The target is a change in volume per atom of 1.16 %, with a tolerance of 0.20 %, and the candidates are 13 point defects in crystals that contain platinum. Their change in volume per atom is calculated individually with rev-vdW-DF2 in VASP. From earlier calculations, the distance to the site's neighbours of the candidates is as follows.

\begin{tabular}{lrrr}
\hline
candidate & crystal structure & defect & mean distance to neighbours (Å) \\
\hline
VPtS4 & P-3m1 & Sb-doped, cell of 24 atoms & 2.52 \\
Pt3TeSe5 & P3m1 & Al-doped, cell of 36 atoms & 2.59 \\
TiPtS4 & P-3m1 & Fe-doped, cell of 24 atoms & 2.35 \\
Pt2TeSeS2 & P3m1 & 12.5\% Ga & 2.63 \\
PtTe & R-3m & 12.5\% P, +1\% biaxial strain in the (0001) plane & 2.31 \\
PtSn2Se2S4 & P-3m1 & P-doped, cell of 36 atoms & 2.60 \\
Pt2SnSe6 & P-3m1 & 12.5\% In & 2.73 \\
PtSnS4 & P3m1 & Cr-doped, cell of 24 atoms & 2.41 \\
PtSe2 & CdI2 type & Cr-doped, cell of 27 atoms & 2.51 \\
PtSeS & P3m1 & 25\% P & 2.40 \\
PtSnSe2S2 & P3m1 & P-doped, cell of 24 atoms & 2.60 \\
Hf2PtSe4S2 & P3m1 & Bi-doped, cell of 36 atoms & 2.77 \\
HfPtTeSe3 & Pm & 16.7\% I & 2.85 \\
\hline
\end{tabular}

Within point defects in crystals that contain platinum, those with a larger distance to the site's neighbours have in earlier results mostly shown a larger change in volume per atom. The next candidate is chosen with this in mind.

The search begins with PtTe with 12.5% P. Its change in volume per atom is -0.88 %.

Since the value is too low, the search moves to a larger distance to the site's neighbours and takes Cr-doped PtSnS4 (2.41 Å), which yields -1.73 %.

Contrary to expectation, the calculation for Cr-doped PtSnS4 moves the result away from the target. The distance to the site's neighbours is therefore not decisive by itself. The search is continued. Being below the target, the result points to a crystal with a larger distance to the site's neighbours. For Pt2TeSeS2 with 12.5% Ga, with 2.63 Å, the calculation gives 1.16 %.

With 1.16 %, Pt2TeSeS2 with 12.5% Ga satisfies the target, and the search is complete after three runs.